Task: tune the biaxial strain in the (001) plane until Pt2Te2SeS (Pm) has a strain normal to the plane of -0.76 %, within 0.10 %. All runs are rev-vdW-DF2 in Quantum ESPRESSO. The available settings are limited to -2, -1, +1 and +2 %, and the answer must be sought among these.

Starting point -1 %, result 0.73 %.
With the value too high and knowing that a crystal that is stretched in a plane usually gets thinner across it, we step over to +1 %. That run gives -0.72 %.
This falls within the tolerance of the target, and the search ends after two runs.